We sought the pressure at which the effective hole mass of SiSbAsO7 (P6_3) reaches 1.68 mₑ within 0.09 mₑ, using PBE calculations in VASP. Calculations are available only at the following settings: 0, 5, 10 and 20 GPa.

We began at 0 GPa, which yields 3.04 mₑ. A value above the target at the limiting setting restricted the search to the settings on the opposite side. Accordingly, 10 GPa was chosen for the second run, and it gave 1.63 mₑ. The result is within the tolerance, so no further runs were required.